### Search for a target formation energy among crystals that contain barium

The search seeks, among 13 crystals that contain barium, one with a formation energy of -2.041 eV/atom to within 0.070 eV/atom, calculating each candidate in turn with SevenNet-0 in SevenNet 0.13.0.

The volume per atom of each candidate, known from earlier calculations, is listed below.

```
candidate                  volume per atom (Å³)
BaZr2PbO6 (Pmm2)                          15.37
BaSrTi2O6 (I4mm)                          12.98
BaHf3O6 (P4/mmm)                          14.08
BaSrHfTiO6 (Pmmm)                         13.60
Ba3Sc2HfO9 (P-3m1)                        14.96
Ba4Mg2P3Cl3 (C2/m)                        32.72
BaSn2PbO6 (P4/mmm)                        14.38
Ba3In2Sb4 (C2/m)                          37.09
Ba2SrTi3O9 (Amm2)                         13.16
BaSbO3 (R-3)                              15.71
BaCaTi2O6 (Imm2)                          12.89
Ba2In2O5 (Ima2)                           17.74
BaTaO3 (cubic perovskite)                 14.18
```

Earlier results for crystals that contain barium show that those with a larger volume per atom mostly have a higher formation energy, which guides the choice of candidates.

The first candidate, Ba2SrTi3O9, gives a formation energy of -3.151 eV/atom.

To raise the result, Ba2In2O5, with a larger volume per atom of 17.74 Å³, is calculated next: -2.095 eV/atom.

The search ends here, as this crystal fulfils the requirement.